### The mean nearest-neighbour distance of CaTe (rock salt) as a function of the pressure

We determine, through calculations with LDA in CP2K, the pressure at which the mean nearest-neighbour distance of CaTe (rock salt) equals 3.00 Å within 0.01 Å. Runs were possible at 0, 2, 4, 6 and 8 GPa and at no other settings, which limits the question to these points.

A first calculation at 0 GPa gives 3.11 Å. The value so far was too high. Because pressure usually brings the atoms closer together, the next run used 2 GPa, which gave 3.07 Å. From the last two runs, a linear estimate puts the target at roughly 5.5 GPa. At 6 GPa, the closest setting available, the result is 3.00 Å. That is close enough to the target of 3.00 Å, and the search is complete after three runs.

All of these runs are collected in the following table in the order in which they were carried out.

```
pressure (GPa)  mean nearest-neighbour distance (Å)
0                                              3.11
2                                              3.07
6                                              3.00
```